# Setting the share of La replaced by Lu for a target density of states near the Fermi level in LaS (rock salt)

For LaS (rock salt), the goal is a density of states near the Fermi level of 0.51 states/eV per atom, with a tolerance of 0.01 states/eV per atom. The setting to vary is the share of La replaced by Lu, and each run is a PBEsol calculation in VASP. The available runs cover 0, 25, 50, 75 and 100 % and nothing in between.

A first run at 0 % returns 0.53 states/eV per atom.

The search began at one boundary of the settings, where the value proved too high. Moving to the only side left, it tries 25 % and finds 0.51 states/eV per atom.

This lies close enough to the target to end the search.